At which strain along [010] under uniaxial stress does the band gap of Si4SnC5 (Cm) reach 1.10 eV, within 0.01 eV? We answer this with optB88-vdW calculations in CP2K 2026.2. Before the calculations, each structure was relaxed using PBEsol. The calculations can be set up for the following settings and no others: -1, -0.5, 0, +0.5 and +1 %.

The first run, at 0 %, gives 1.17 eV. Since the value is too high and the direction is unknown, we try -0.5 %. This gives 1.10 eV. This meets the target of 1.10 eV within the tolerance, and the search stops.